# Search for the biaxial strain in the (001) plane at which Cs2IBrO6 (Cm) reaches a target density

It is to be determined at which biaxial strain in the (001) plane the density of Cs2IBrO6 (Cm) reaches 4.95 g/cm³, within 0.01 g/cm³. This is answered by calculations with PBEsol in Quantum ESPRESSO 7.5. Runs are restricted to the settings -3, -2, -1 and 0 %.

A first calculation at -2 % yields 4.91 g/cm³. The value obtained so far is too low. Since stretching a crystal usually lowers its density, the next run is made with -3 %, which gives 4.95 g/cm³. Since 4.95 g/cm³, obtained at -3 %, is within the accepted tolerance, -3 % is taken as the result of the search.